# The minimum direct gap of crystals of space group Cm: locating a target value

The question to be answered is which of 15 crystals of space group Cm has a minimum direct gap of 2.8 eV, within 0.1 eV. The minimum direct gap is calculated for one candidate at a time with r2SCAN in VASP. The volume per atom of each candidate is known from earlier calculations and is listed in the table below.

| candidate | volume per atom (Å³) |
|---|---|
| ScAl2InS6 | 20.90 |
| Cd5HgSeS5 | 26.14 |
| Mg3Zn2Se2S3 | 22.64 |
| Na2HgSnSe3S | 27.29 |
| Al3InSe6 | 23.75 |
| Ge3SnTe4 | 29.23 |
| Mg2CdGeO4 | 12.64 |
| HfIn4Si2GeO14 | 12.98 |
| MgZnHgTe3 | 32.47 |
| Zr2SiGeO8 | 12.62 |
| GeBi2Te2S2 | 31.66 |
| Mg2ZnCdSeS3 | 23.27 |
| YSc2AlN4 | 11.63 |
| ScAl2InSe6 | 24.30 |
| Zn2Al3InO8 | 10.44 |

For crystals of space group Cm, earlier results indicate that the minimum direct gap is mostly smaller where the volume per atom is larger. This trend is used in choosing the next candidate. The first candidate is Al3InSe6, and its minimum direct gap is found to be 1.1 eV. A value below the target calls for a crystal with a smaller volume per atom. The choice falls on YSc2AlN4 (11.63 Å³), which yields 1.7 eV. Since the result falls short of the target, the next candidate should have a smaller volume per atom. Zn2Al3InO8 is chosen (10.44 Å³), and 2.8 eV is obtained. This crystal meets the target within the tolerance, and no further candidates are examined after three runs.